The question considered here is the strain along [0001] under uniaxial stress at which ZnSe (wurtzite) attains a band gap of 1.076 eV, with a tolerance of 0.006 eV. Calculations with PBEsol, carried out in GPAW 26.7.0, are used to answer it. Structural relaxation had been performed separately, with PBE, before the values reported here were computed. Calculations are available only at -0.8, 0, +0.8 and +1.6 %.

The search begins at +1.6 %, where the result is 0.988 eV. A value that is too low at the very edge of the range leaves only one direction open. Accordingly, +0.8 % is tried next, with a result of 1.032 eV. A straight line through the two most recent results suggests the target near 0.00 %. The closest available setting is at 0 %, and there the value is 1.073 eV. The value is thus close enough to the target of 1.076 eV, and the search concludes.